We look for the share of Au replaced by Ag at which the volume per atom of MgAu (CsCl type) equals 17.699 Å³, allowing a tolerance of 0.030 Å³. The answer comes from calculations with PBE+D4 in CP2K 2026.2. The runs were limited to 0, 25, 50, 75 and 100 %, and any answer has to be chosen from among these settings.

A first calculation at 75 % yields 18.001 Å³. That lies too high. To learn which way the value moves, a second run is made at 100 %. It gives 18.205 Å³.

Since the last step led away from the target, we try the other side, at 25 %, where the value is 17.699 Å³. This meets the target within the tolerance, and the search stops after three runs.